The task is to find, among 8 crystals with the antifluorite structure, one whose band gap equals 2.51 eV within 0.10 eV. Calculations with PBE+D3(BJ) in CP2K are done one candidate at a time.

For each candidate, the mean nearest-neighbour distance has already been calculated. We collect these values here.

```
candidate,mean nearest-neighbour distance (Å)
Mg2Sn,2.916
Rb2S,3.347
Li2O,1.971
In2Au,2.853
Li2S,2.427
K2S,3.190
Li2Se,2.547
Na2Te,3.115
```

The choice is guided by a trend. For crystals with the antifluorite structure, those with a larger mean nearest-neighbour distance mostly show a smaller band gap. We begin with Rb2S. The result is 2.06 eV. Too low. We move to a smaller mean nearest-neighbour distance and select K2S, with 3.190 Å. There the value is 2.50 eV. This crystal meets the requirement, and the search ends.